Here the biaxial strain in the (111) plane is varied until the basal-plane product of resistivity and mean free path of ZnCu (CsCl type) lies within 0.007 ×10⁻¹⁶ Ω m² of 6.964 ×10⁻¹⁶ Ω m². Every run uses PBEsol and the unnamed program. Only the settings -2, -1, +1 and +2 % can be computed. Intermediate values are not available.

Starting at -2 %, the result is 6.948 ×10⁻¹⁶ Ω m². With the first run made at a limit of the range and its value too low, settings on only one side are left for consideration. +1 % is selected next. The result is 7.061 ×10⁻¹⁶ Ω m². With the target bracketed by -2 % and +1 %, the next trial is at -1 %, which returns 6.982 ×10⁻¹⁶ Ω m². The search therefore ends without a setting that satisfies the tolerance. Settings -2 % and -1 % are neighbours and their results bracket 6.964 ×10⁻¹⁶ Ω m², yet both miss it by too much. The best we can offer is -2 %, with 6.948 ×10⁻¹⁶ Ω m², and a linear estimate puts the target at about -1.5 %.